## Matching a target volume per atom within crystals that contain phosphorus

Which of 13 crystals that contain phosphorus reaches a volume per atom of 24.27 Å³ within 0.70 Å³? We answer this by calculating each candidate in turn with PET-MAD-S 1.6+D3(BJ) in UPET. For every candidate, we know the mean atomic mass in advance, as the table shows.

| candidate | mean atomic mass (u) |
|---|---|
| Ga2In2As3P (C2) | 78.1 |
| GaAlP2 (P-4m2) | 39.7 |
| SiPbP2 (R3m) | 74.3 |
| Al2Ga2AsP3 (Amm2) | 45.2 |
| Al5Sb2P3 (R3m) | 47.1 |
| AsPBr4N2 (Cm) | 56.7 |
| B2PN (Pmc2_1) | 16.7 |
| K2AuP (Cmcm) | 76.5 |
| AgPO3 (Fd-3m) | 37.4 |
| Al5InP6 (C222) | 36.3 |
| Ta3NbAs3P (C2) | 111.4 |
| AlGa3As2P2 (Cm) | 56.0 |
| AlGa4Sb3P2 (Cm) | 73.3 |

Earlier work on crystals that contain phosphorus shows the volume per atom mostly rising together with the mean atomic mass, so candidates with a higher mean atomic mass are expected to have a larger volume per atom.

The first candidate is AlGa3As2P2, and its volume per atom comes out as 21.23 Å³. Since the value lies below the target, we choose a higher mean atomic mass and calculate AlGa4Sb3P2 (73.3 u), which gives 24.75 Å³. It is the crystal the search is after, so no further candidate is checked.